Tuning the mean nearest-neighbour distance of Al2In5As5P2 (R3m) by strain along [0001] under uniaxial stress

For Al2In5As5P2 (R3m), we need the strain along [0001] under uniaxial stress at which its mean nearest-neighbour distance comes to 2.542 Å within 0.001 Å. We find it with PBEsol runs in VASP. The available settings are -1, 0, +1 and +2 %, and runs are limited to these.

The first run, at 0 %, gives 2.534 Å. Next comes +2 %, chosen because stretching a crystal usually moves its atoms apart and the value so far is too low. This run gives 2.548 Å. Next, a linear estimate: about +1.1 %. The nearest available setting is +1 %, and it gives 2.542 Å. That is close enough to the target of 2.542 Å, and the search stops here.